The task is to find which of 9 crystals that contain scandium has a density of 8.0 g/cm³, within 0.1 g/cm³. The density is computed with rMS-RPBEl in VASP, one candidate at a time. Each candidate's mean atomic mass is known beforehand and appears in the table below.

| candidate | structure | mean atomic mass (u) |
|---|---|---|
| Ba2ScRuO6 | Fm-3m | 51.67 |
| Sc3InN | Pm-3m | 52.74 |
| ScBN2 | P3m1 | 20.95 |
| Sc2TiN3 | P-3m1 | 29.97 |
| Lu3ScSb4 | Pm-3m | 132.11 |
| Sc3AgAs2Se2 | P-4m2 | 68.82 |
| Ca2ScRuO6 | Fm-3m | 32.22 |
| Sc2HfN3 | P-3m1 | 51.74 |
| ScInCu2 | Heusler | 71.72 |

In earlier results for crystals that contain scandium, candidates with a higher mean atomic mass mostly showed a higher density. That trend guides the selection here. Run 1: ScInCu2, giving 7.3 g/cm³. To bring the value up toward the target, we try a higher mean atomic mass. Lu3ScSb4, at 132.11 u, gives 8.0 g/cm³. This crystal falls within the tolerance of the target, so the search ends with it.